## Finding the strain along [001] under uniaxial stress at which BaZrN2 (P4/nmm) reaches a target volume per atom

The question addressed is which strain along [001] under uniaxial stress gives BaZrN2 (P4/nmm) a volume per atom of 17.686 Å³ to within 0.020 Å³. The answer comes from a series of PBEsol calculations in VASP 6.6.1. The available settings are -1.5, 0, +1.5 and +3 %, and runs at any other setting are not possible.

The search begins at 0 %, where the calculation gives 17.806 Å³.

The value obtained so far is too high. Because stretching a crystal usually gives it more volume, the search moves to -1.5 %, which gives 17.681 Å³.

With this, the target of 17.686 Å³ is met within the tolerance, and no further runs are needed.